### Searching crystals of space group R-3 for a target band gap

To determine which of 9 crystals of space group R-3 has a band gap of 5.446 eV (tolerance 0.100 eV), successive PBE0 calculations were performed in VASP, one candidate at a time. Prior to these calculations, all structures were relaxed with r2SCAN.

The following table gives the known mean atomic mass of each candidate.

| candidate | mean atomic mass (u) |
|---|---|
| YScO3 | 36 |
| C | 12 |
| CdSiO3 | 38 |
| ScCu3Se3 | 68 |
| In6WO12 | 56 |
| Al6WO12 | 28 |
| HfCdO3 | 68 |
| SiSn3O8 | 43 |
| ZrZnO3 | 41 |

The selection relied on a trend seen in earlier results for crystals of space group R-3, in which a higher mean atomic mass usually accompanies a smaller band gap. We began with In6WO12, for which the band gap was calculated to be 4.405 eV. With the result below the target, the search moved to SiSn3O8, whose mean atomic mass is lower at 43 u, and obtained 3.708 eV. The result for SiSn3O8 moved away from the target, contrary to the rule of thumb, which indicates that the mean atomic mass is not the only factor. The search was nevertheless continued. To raise the value, a candidate with a lower mean atomic mass was selected. C, with 12 u, gave 5.491 eV. This crystal thus satisfies the target of 5.446 eV and concludes the search.